Which of 9 films that contain carbon has an ionisation energy of 5.768 eV, within 0.100 eV? We calculate the ionisation energy for one candidate at a time, with PBE0@PBE in GPAW. All structures are first relaxed with PBE. Only then do we compute the values.

For each candidate, earlier calculations provide the band gap. We list these values below.

```
candidate       crystal structure             film  band gap (eV)
LiBC(11-20)              P6_3/mmc            5.5 Å            2.0
SiSnC2(11-20)              P6_3mc            8.4 Å            1.4
SiC3(11-20)                   R3m            5.7 Å            1.9
Li2CO3(001)                  C2/c            5.8 Å            7.4
ZrCdSeC(11-20)               P3m1            6.0 Å            2.4
Si2CN4(100)                  Aea2            8.3 Å            5.8
SiC(110)              zinc blende  9.3 Å, H-capped            3.6
TaGaC2(11-20)                 R3m            8.6 Å            2.0
SiCO4(010)                     Cc           11.7 Å            6.0
```

The choice follows a trend from earlier results for films that contain carbon: a larger band gap mostly comes with a higher ionisation energy. Si2CN4(100) goes first. It gives 7.767 eV. The result lies above the target. The next candidate needs a smaller band gap. We take SiC(110) (3.6 eV) and get 6.052 eV. This is too high. So we pick a crystal with a smaller band gap: ZrCdSeC(11-20), with 2.4 eV. It gives 4.247 eV. Compare the remaining candidates with the range from 2.4 eV to 3.6 eV. The results so far and the search rule put the wanted band gap inside this range. No untried candidate lies inside it. The search therefore ends without a result. Of the crystals computed, SiC(110) gives the closest value, 6.052 eV.